Here, rigid-ion Morse calculations in LAMMPS locate the biaxial strain in the (001) plane that gives GeSn3O8 (C2/m) a volume per atom of 11.108 Å³ to within 0.030 Å³. Only the settings -3, -1.5, 0, +1.5 and +3 % are available for this search.

A first run at 0 % returns 11.279 Å³. The current value is too high. It is known that stretching a crystal usually gives it more volume. This points the search to −3 %, and the run there gives 10.931 Å³.

A linear estimate from the last two runs puts the target near −1.5 %. The run at −1.5 %, the closest setting available, gives 11.108 Å³. This result is close enough to 11.108 Å³, and the search ends after three runs.